Target: formation energy of CsK3Se6 (Cm) equal to −0.8417 eV/atom, tolerance 0.0020 eV/atom. Variable: share of Se replaced by S. Method: PBEsol. Program: GPAW 26.7.0. Runs are available only at the following settings: 0, 16.7, 66.7, 83.3 and 100 %.

The first run is made at 100 % and gives −0.8489 eV/atom. The first run used a setting at one end of the available range and gave a value below the target. Only settings on one side remain. The next run uses 66.7 % and gives −0.8362 eV/atom. A straight line through the two most recent results crosses the target at approximately 81 %. Calculated at 83.3 %: −0.8424 eV/atom. This is within the tolerance, and the search ends.